A crystal with an entropy at 298 K of 17.89 J/(K·mol of atoms), within 0.80 J/(K·mol of atoms), is sought among 14 crystals that contain tantalum. One candidate at a time is calculated with PBEsol in VASP.

Previous calculations give the volume per atom of all candidates. They are shown in the following table.

| candidate | volume per atom (Å³) |
|---|---|
| TaNb3C4 (Pm-3m) | 11.0 |
| TaW2Mo (F-43m) | 16.0 |
| TaW (Fd-3m) | 16.5 |
| Ta2Mo (I4/mmm) | 16.8 |
| Ta3Mo (Fm-3m) | 17.0 |
| Zr2TaC2N (P-3m1) | 11.8 |
| TaMo2B6 (R-3m) | 8.8 |
| TaW3 (Fm-3m) | 16.1 |
| ZrTa3C4 (Pm-3m) | 11.3 |
| TaPtSi (Pnma) | 14.9 |
| TaNbMo2 (P4/mmm) | 16.3 |
| Ta2VB6 (R-3m) | 8.7 |
| ZrTa2C3 (I4/mmm) | 11.5 |
| TaMo (P4/nmm) | 16.4 |

Earlier results are available for crystals that contain tantalum. They show that the entropy at 298 K mostly rises with the volume per atom, so a larger volume per atom points to a higher entropy at 298 K. This guides the selection.

For TaMo, the first candidate, the entropy at 298 K is 31.98 J/(K·mol of atoms).

The value lies above the target. The next choice is TaNb3C4, with a smaller volume per atom of 11.0 Å³. It gives 17.79 J/(K·mol of atoms).

The target is met by TaNb3C4, at 17.79 J/(K·mol of atoms). In total, two runs were made.